The density of 9 crystals that contain vanadium is not yet known. One with 5.2 g/cm³, within 0.1 g/cm³, is wanted. They are calculated one at a time with PBE in GPAW 26.7.0.

The mean atomic mass of each candidate is already known:

```
candidate             mean atomic mass (u)
VOs2Si (Heusler)                    114.87
TaVSe4 (Cmmm)                        91.30
Ta2VSi6 (C222)                       64.59
VBiSe4 (Cm)                          95.97
VMoP2 (Imm2)                         52.21
ZrVSi2 (Pmc2_1)                      49.58
TaVMoSi6 (P2)                        55.15
TaVAsP (Imm2)                        84.45
VCoSi (half-Heusler)                 45.99
```

Earlier results for crystals that contain vanadium show that a higher mean atomic mass mostly goes with a higher density. This guides the choice among the candidates. The first calculation, for VOs2Si, gives 14.3 g/cm³. The value is too high. So the next pick is ZrVSi2, whose mean atomic mass is lower, at 49.58 u. It gives 5.2 g/cm³. Its value meets the target of 5.2 g/cm³. This is the crystal that was looked for.